The chgnet package calculations with CHGNet 0.3.0+D3(BJ) guide the search. The target is a mean nearest-neighbour distance of 2.244 Å for NbN (I4_1md), within 0.002 Å. We vary the biaxial strain in the (001) plane. Only a fixed set of settings is available: -2.4, -1.2, 0, +1.2 and +2.4 %.

We begin with −2.4 %. This gives 2.205 Å. Physics points the way here: stretching a crystal usually moves its atoms apart. With the value too low, we pick 0 %. The result is 2.231 Å. Fit a straight line to the last two points. It predicts the target at about +1.2 %. At +1.2 %, the nearest setting, we obtain 2.240 Å. The last step goes the right way but not far enough. We move on to +2.4 %. It gives 2.245 Å. The result is within the tolerance, so no further run is needed.